The task is to determine the pressure that brings the electronic permittivity of HfTiPb2O6 (I4mm) to 7.077 within 0.010. All runs use PBEsol in the unnamed code. The set of permitted settings is 0, 2.5, 5 and 7.5 GPa. Runs outside this set are not possible.

At 0 GPa, the first result is 6.846. The first run used an end setting of the range and the result was too low. Only settings on one side remain. The next run uses 5 GPa, which gives 7.027. Drawing a straight line through the last two points puts the target near 6.4 GPa. The run at 7.5 GPa, the closest available setting, gives 7.083. The target of 7.077 is met within tolerance, and the search stops here.